Using PET-OMat-S in UPET, I searched 14 crystals of space group P3m1 for a density of 4.8 g/cm³, within 0.2 g/cm³, one calculation at a time. The table gives the mean atomic mass of each candidate, which I knew beforehand:

```
candidate    mean atomic mass (u)
La3LuO6                        69
Cu2AuI3                       117
In6Sb2P3N                      87
TaGe2Pb2C                     125
Ti2Ta3Sn2C3                    91
Cd4Hg2SeS5                     91
Al3In3As5P                     69
Si5Ge2SnC4                     38
Ge5Sn2Pb                      101
Mg5HgTe4Se2                    83
Ni2NCl                         42
Fe6SiGe2Sn3                    72
YAl4BN6                        24
ZrHf3Nb2N6                     75
```

Among crystals of space group P3m1, earlier results suggest that a higher mean atomic mass mostly goes with a higher density. That gave me a way to choose. I began with Cd4Hg2SeS5 and got 5.6 g/cm³. The value is too high, so the next candidate has a lower mean atomic mass: Mg5HgTe4Se2, at 83 u, giving 4.2 g/cm³. The linear estimate from the last two results is a mean atomic mass of about 86 u. In6Sb2P3N, with 87 u, is nearest among those left and gives 5.2 g/cm³. The window I ended up with runs from 83 u to 87 u. That is where the mean atomic mass of the crystal I wanted ought to fall, given the rule I followed and the numbers from three runs. But none of the candidates I had yet to try has a mean atomic mass inside it. The closest was In6Sb2P3N, at 5.2 g/cm³.